### Finding the pressure that gives AlGa (P4/mmm) a chosen mean nearest-neighbour distance

For AlGa (P4/mmm) I look for the pressure at which the mean nearest-neighbour distance comes to 2.82 Å, within 0.01 Å, using rVV10 calculations in VASP 6.6.1. For this question I work with the settings 0, 2, 4, 6 and 8 GPa only, because those are the ones at which a run can be done.

To start, I take 0 GPa and get 2.90 Å. Since the value is too high and pressure usually brings the atoms closer together, I shift to 4 GPa. The result there is 2.84 Å. From a straight line through the two latest points I estimate about 5.3 GPa. So I run at 6 GPa, the nearest setting available, and find 2.82 Å. The result lies within the tolerance of the target, so I am done after three runs.

The table below lists all the runs I have just described, in the order in which I made them.

```
pressure (GPa)  mean nearest-neighbour distance (Å)
0                                              2.90
4                                              2.84
6                                              2.82
```